Here I try to find, out of 14 sheets that contain selenium, one whose electron affinity is 3.62 eV within 0.06 eV. Each candidate is calculated separately with LDA in GPAW 26.7.0. The calculations start from structures previously relaxed with rev-vdW-DF2.

Earlier calculations provide the band gap for each candidate, as follows.

```
candidate          form  band gap (eV)
SnAsSe3        2 layers            0.4
PtSn3Se8   single layer            0.8
PtSe2          2 layers            0.3
Ge4TeSeS2  single layer            1.1
WSe2           4 layers            1.1
Sn2TeSe    single layer            0.4
Ge4TeSe3   single layer            1.0
PtSnSe2S2      2 layers            0.6
Ge2Sb2Se5      2 layers            0.2
MoSe2          3 layers            1.0
Sn4TeSe2S      2 layers            0.4
PbSeO3         2 layers            3.1
Ge3SnSe4       2 layers            0.8
PbSe       single layer            1.1
```

My choice was guided by earlier results for sheets that contain selenium. In these, a larger band gap mostly comes with a smaller electron affinity.

Starting with SnAsSe3, I obtain an electron affinity of 4.78 eV. That is too high, so I take a crystal with a larger band gap next: Ge4TeSeS2, with 1.1 eV. It gives 3.64 eV. So this crystal is the one I was looking for, found after two runs.